Finding the right strain along [0001] under uniaxial stress for a chosen density in HfTiTa2Nb2C6 (P3m1)

At which strain along [0001] under uniaxial stress does the density of HfTiTa2Nb2C6 (P3m1) reach 10.579 g/cm³, give or take 0.010 g/cm³? Calculations with PBEsol in the unnamed plane-wave code can answer that. The choice is limited to the settings that can actually be calculated, namely -1.2, 0, +1.2 and +2.4 %.

At 0 %, the first calculation comes out at 10.646 g/cm³. Physics gives a clear hint here, since stretching a crystal usually lowers its density. As the value so far is too high, the next step is +1.2 %, which yields 10.581 g/cm³. This meets the target of 10.579 g/cm³ within the tolerance, so no further runs are needed. In all, the search took two runs.